This workflow searches for the share of Sb replaced by P that brings the density of GaSb (zinc blende) to 5.196 g/cm³ (tolerance 0.040 g/cm³). Each run is a PET-OMat-S calculation in UPET 0.3.1. Only the settings 0, 25, 50, 75 and 100 % are available for runs in this workflow.

We start at 0 %, which gives 5.298 g/cm³. The first run used a setting at the end of the available range, and its result was too high. Only settings on one side therefore remain, and the next to try is 25 %, which gives 5.082 g/cm³. The workflow reports no suitable setting. The target, 5.196 g/cm³, falls between the results of the adjacent settings 0 % and 25 %, and neither is within the tolerance. 0 % is the closer, giving 5.298 g/cm³. A linear estimate puts the crossing at about 12 %.